# SiGe2 (C2/m): pressure required for a target lattice parameter a

Calculations with Tersoff in LAMMPS 22 Jul 2025 serve to find the pressure at which the lattice parameter a of SiGe2 (C2/m) equals 13.1080 Å within 0.0200 Å. Calculations are available only at 0, 2, 4 and 8 GPa.

The search starts at 2 GPa, which gives 12.9988 Å.

The result is too low, and because pressure usually shortens the lattice parameters, the search moves to 0 GPa, where the value is 13.0982 Å.

The result meets the target of 13.1080 Å within the tolerance, so the search stops here.